For MgH2O2 (P-3m1), the pressure was sought at which the band gap equalled 4.97 eV to within 0.02 eV. The band gap was calculated with PBE+D3(BJ) using SIESTA. Only the settings 0, 1.5, 3 and 6 GPa were accessible to the calculations.

The initial setting was 3 GPa, for which 4.77 eV was obtained. The value was below the target. To establish the direction of change, a second run was made at 1.5 GPa, and it gave 4.66 eV. From a linear estimate based on the last two runs, the target was expected at about 5.7 GPa. The next run, at 6 GPa, gave 4.98 eV. The value was within the tolerance, so the search concluded after three runs.